Calculations with PBEsol in Quantum ESPRESSO 7.5 are used to find the pressure at which Cu3Au (Cu3Au type) has a volume per atom of 12.275 Å³, within 0.040 Å³. The set of permitted settings is limited to 0, 4, 8 and 12 GPa.

The initial run is made at 0 GPa and gives 12.754 Å³. It is known that pressure lowers the volume per atom. As the value so far is too high, 4 GPa is the appropriate next setting. It yields 12.495 Å³. The last two runs define a straight line that meets the target at about 7.4 GPa. The nearest possible setting, 8 GPa, yields 12.251 Å³. That lies within the tolerance, which ends the search.